# Strain along [0001] under uniaxial stress needed for the target transverse strain of TiTa2NbCo8 (R3m)

The task is to find the strain along [0001] under uniaxial stress giving TiTa2NbCo8 (R3m) a transverse strain of 0.3 %, to within 0.1 %. Runs are done with MACE-MPA-0 in MACE. Only the settings -1.6, -0.8, +0.8 and +1.6 % are available for runs.

The first run, at +0.8 %, gives -0.3 %. The value so far is too low. Since a crystal that is stretched in one direction usually shrinks across it, the next run used -0.8 %, which gave 0.3 %. That lies within tolerance of the target of 0.3 %. The search ends after two runs.